Our goal is a density of 8.350 g/cm³, within 0.100 g/cm³, among 15 crystals that contain sulfur. We compute the density of one candidate after another with PET-MAD-S 1.6 in UPET 0.3.1. The mean atomic mass is known for all candidates. The table collects it.

```
candidate     structure  mean atomic mass (u)
MgCu2SnS4           I-4                  49.8
Zn3HgTe2S2         P3m1                  89.5
GaInTeS2           Imm2                  75.3
Cs2Pd2PtS4         Fmmm                  89.1
TlNi2S2          I4/mmm                  77.2
In2TeS2          I4_1md                  84.3
Sn3Se2S            Cmcm                  91.0
CdHgS2           Pca2_1                  94.3
MgIn2S4          spinel                  54.6
Ba2Au2CS          P-6m2                 118.8
CdAu2SiS4         I-42m                  82.8
Mg4Zn2CdHgS8         Cm                  49.8
MgCdS2               Cm                  50.2
Cu2HgSiSeS3          Cm                  66.4
Mg3ZnSe2S2       I4/mmm                  45.0
```

For crystals that contain sulfur, earlier results link a higher mean atomic mass to a higher density in most cases. We let this steer the search.

We begin the search with Mg3ZnSe2S2 and obtain 3.993 g/cm³. The result falls short, so we pick Ba2Au2CS, whose mean atomic mass is higher at 118.8 u. We obtain 8.285 g/cm³. That value matches the target, 8.350 g/cm³, and the search ends after two runs.